Here we search for one setting. What biaxial strain in the (100) plane brings the volume per atom of NiCu3 (Cmmm) to 11.86 Å³? We accept any result within 0.03 Å³. The runs use GPAW with PBE. Our choice is limited to -2.4, -1.2, 0, +1.2 and +2.4 %. Any other setting is outside what we can compute.

First try: 0 %. This gives 11.70 Å³. Physics tells us that stretching a crystal usually gives it more volume. The value is too low, so we step to +1.2 %. The result is 11.86 Å³. That is within the tolerance, so the search ends.